Here we search 15 crystals that contain tin for a density of 10.1 g/cm³ within 0.3 g/cm³. We run PET-MAD-S 1.6 calculations in UPET, one candidate after the other. For every candidate we already know the mean atomic mass, as the following table shows.

```
candidate           mean atomic mass (u)
Ge3Sn2Te5 (Cm)                     109.3
GeSn3O8 (I-42m)                     46.4
Si2GeSnO8 (Pmmm)                    31.3
In5Ag4AuSn2 (Cm)                   120.0
SiGe2Sn (Imm2)                      73.0
SnSiO4 (Pmma)                       35.1
InAg7Au2Sn2 (Amm2)                 125.1
Si2Ge3Sn (Imm2)                     65.5
Ti2GeSnC2 (P3m1)                    51.8
ScSnSbS4 (I-4m2)                    59.1
SnPbAs2 (R3m)                      118.9
GeSnS2 (R-3m)                       63.9
Sn3Sb5 (P4mm)                      120.6
LaPt2GeSn (Pmm2)                   144.1
GeSn2Sb (Cm)                       108.0
```

The search is guided by a trend seen in earlier results for crystals that contain tin, where a higher mean atomic mass mostly goes with a higher density.

For Ti2GeSnC2, our first candidate, the calculation gives 5.1 g/cm³. Too low. We therefore choose Sn3Sb5, with a higher mean atomic mass of 120.6 u, and obtain 6.5 g/cm³. Since we are below the target, we move to a higher mean atomic mass. The candidate is LaPt2GeSn (144.1 u), and it gives 11.3 g/cm³. A linear estimate from the last two results points to a mean atomic mass near 138.2 u. The closest remaining candidate is InAg7Au2Sn2 (125.1 u), which gives 10.7 g/cm³. After four runs, the search ends without a match. The results so far, together with the rule that guided the search, place the wanted crystal at a mean atomic mass between 120.6 u and 125.1 u, but none of the untried candidates falls in that range. The closest result was that of InAg7Au2Sn2, at 10.7 g/cm³.